Selecting from crystals that contain silicon by band gap

We have 10 crystals that contain silicon and want one with a band gap of 2.1 eV, within 0.2 eV. The band gap is calculated for one candidate at a time, with r2SCAN using VASP.

The following table shows the mean nearest-neighbour distance of the candidates, as found in earlier calculations.

```json
[
  {"candidate": "VSi2", "structure": "P6_422", "mean nearest-neighbour distance (Å)": 2.47},
  {"candidate": "SiO2", "structure": "P3_121", "mean nearest-neighbour distance (Å)": 1.61},
  {"candidate": "SiGe3O8", "structure": "Immm", "mean nearest-neighbour distance (Å)": 1.83},
  {"candidate": "Si4Ge4PbC", "structure": "R3m", "mean nearest-neighbour distance (Å)": 2.30},
  {"candidate": "Mg4SiGeO8", "structure": "P3m1", "mean nearest-neighbour distance (Å)": 1.80},
  {"candidate": "Ti2Ni2PtSi", "structure": "P2_1/m", "mean nearest-neighbour distance (Å)": 2.42},
  {"candidate": "TaSiGe", "structure": "F222", "mean nearest-neighbour distance (Å)": 2.56},
  {"candidate": "CoMoSi4", "structure": "R-3m", "mean nearest-neighbour distance (Å)": 2.33},
  {"candidate": "AuSi2N3", "structure": "Cmc2_1", "mean nearest-neighbour distance (Å)": 1.81},
  {"candidate": "Zr2HfSiO8", "structure": "Pmmm", "mean nearest-neighbour distance (Å)": 1.97}
]
```

In earlier results for crystals that contain silicon, the mean nearest-neighbour distance and the band gap have mostly moved in opposite directions, so that a larger mean nearest-neighbour distance usually means a smaller band gap. We follow this pattern when choosing the next candidate.

The first candidate is Mg4SiGeO8, with a band gap of 4.7 eV. This is above the target. A larger mean nearest-neighbour distance should help. Si4Ge4PbC has a mean nearest-neighbour distance of 2.30 Å, and its result is 0.0 eV. Joining the last two results with a straight line points to a mean nearest-neighbour distance near 2.08 Å. The closest remaining candidate is Zr2HfSiO8, at 1.97 Å, which yields 2.2 eV. With this result the search ends: this crystal is the one that was looked for.